### A set band gap sought among crystals of space group I-4 that contain selenium

The question was which of 11 crystals of space group I-4 that contain selenium came to a band gap of 2.5 eV, within 0.1 eV. Candidates were calculated one after the other with mBJ in VASP. Structures used here came from an earlier relaxation with r2SCAN. Listed below is the mean atomic mass of each candidate, known in advance.

```
candidate   mean atomic mass (u)
MgAg2GeSe4                 78.57
TlCu2BSe4                  82.27
TiHg2Se4                  109.28
Ga2HgSe4                   93.70
In2HgSe4                  106.59
Al2CdSe4                   68.89
ZnAl2Se4                   62.18
Ga2CdSe4                   81.11
GaInHgSe4                 100.15
CuAg2PSe4                  78.27
Hg2GeSe4                  112.81
```

For crystals of space group I-4 that contain selenium, earlier results showed mean atomic mass and band gap moving in opposite directions: where the mean atomic mass was higher, the band gap was mostly smaller. The candidates were chosen accordingly. Started with TiHg2Se4, which gave 1.0 eV. Since the value was too low, the next candidate needed a lower mean atomic mass. Ga2CdSe4, at 81.11 u, was run and gave 2.6 eV. The value fell within the tolerance, so the search ended with this crystal.